Using PBE in VASP 6.6.1, we calculate the formation energy of 10 crystals of space group C2 one at a time until one lies within 0.070 eV/atom of -1.316 eV/atom.

For guidance we use the mean atomic mass, which is known for all candidates:

| candidate | mean atomic mass (u) |
|---|---|
| Co6BP | 49 |
| SnO2 | 50 |
| Sr2AlFe2 | 63 |
| TiGe2O6 | 32 |
| GaInTeSe | 98 |
| GaTlTeSe | 120 |
| Hf2Ta3WC6 | 96 |
| Ta3WSi2 | 130 |
| ZrTiGe4O12 | 35 |
| Zr3Ge3N8 | 43 |

Earlier results for crystals of space group C2 show that those with a higher mean atomic mass mostly have a higher formation energy. This guides the choice of the next candidate.

Starting with GaInTeSe, we get -0.344 eV/atom. We need a lower value and therefore a lower mean atomic mass. The next candidate, SnO2 (50 u), yields -1.280 eV/atom. This crystal meets the target of -1.316 eV/atom, and the search stops here.